To find where the volume per atom of Cs2IBr (P4/mmm) comes to 45.3 Å³, within 0.1 Å³, we vary the biaxial strain in the (001) plane and calculate each setting with PBE in Quantum ESPRESSO. Only the settings -1.5, -1, -0.5 and 0 % are available for calculation.

We start at 0 % and obtain 46.4 Å³. The value so far is too high. Since stretching a crystal usually gives it more volume, the next run moves to -0.5 %, which gives 46.0 Å³.

A linear estimate places the target around -1.38 %. We take the nearest setting, -1.5 %, and obtain 45.3 Å³. The value falls inside the tolerance around the target, which ends the search after three runs.